## Searching crystals of three elements for a given maximum zone-centre phonon frequency without LO shift

We look among 16 crystals of three elements for one whose maximum zone-centre phonon frequency without LO shift is 597 cm⁻¹, to within 30 cm⁻¹. Each candidate is calculated separately with SevenNet-0 in SevenNet 0.13.0.

Each candidate with its mean atomic mass, which we already have:

```
candidate  structure  mean atomic mass (u)
Ta3NbSe10       Pmm2                   102
NiCuRh          P3m1                    75
TiAl2Ru        F-43m                    51
Cd2SeS         P-4m2                    84
NbCr2C3        P-3m1                    39
Cu2BrCl       Pmc2_1                    61
CaNb2O6        Fm-3m                    36
CuSbSe2          R3m                    86
Cd2SeS         P-6m2                    84
VBO4            Cmmm                    21
LaZnGa         P-6m2                    91
Cd3Se2S        I-4m2                    88
SrLaCu10      P6/mmm                    72
Ni2PdPt         P2/m                   105
Y4As3F3         P2/m                    64
Li3ZnSn          R3m                    41
```

For crystals of three elements, earlier results point one way: a higher mean atomic mass mostly comes with a lower maximum zone-centre phonon frequency without LO shift. The choice of candidate follows this.

We start with NiCuRh, which gives 253 cm⁻¹. Too low, so we go to a lower mean atomic mass: NbCr2C3 (39 u), which gives 601 cm⁻¹. This is the crystal that was sought, with a value matching 597 cm⁻¹.